I looked for the biaxial strain in its plane at which Sn4SeS3 (single layer) has a minimum direct gap of 1.050 eV, allowing 0.005 eV either way, and used PBEsol in VASP for every run. The settings are limited to 0, +0.75, +1.5 and +2.25 %, so any run has to use one of them.

I started at 0 %, which gave 0.940 eV. My first run used a setting at one end of the available range, and its value was already too low. That left only the settings on one side, so I ran +0.75 % next, which gave 0.969 eV. Following a straight line through the last two runs leads to about +2.84 %. The nearest available setting, +2.25 %, gave 1.048 eV. Since this lies within the tolerance, no further runs were needed. The search took three runs in total.

I collect all the runs from this section in the following table, in the order in which they were made.

```
strain (%)  minimum direct gap (eV)
0                             0.940
0.75                          0.969
2.25                          1.048
```